A search was made for the share of Zn replaced by Cd at which the formation energy of Zn4SeS3 (Amm2) equals −0.7835 eV/atom to within 0.0070 eV/atom, using PBE as implemented in the unnamed plane-wave code. Calculations are available only at 0, 25, 50, 75 and 100 %, so the search is confined to these settings.

Starting at 25 %, the calculation gives −0.7172 eV/atom.
To learn how the value responds, a second run at 75 % follows the first, too high, result. It gives −0.6745 eV/atom.
The last step went in the wrong direction, so the next calculation is made on the other side, at 0 %. It gives −0.7843 eV/atom.
That result falls within the tolerance, which brought the search to an end.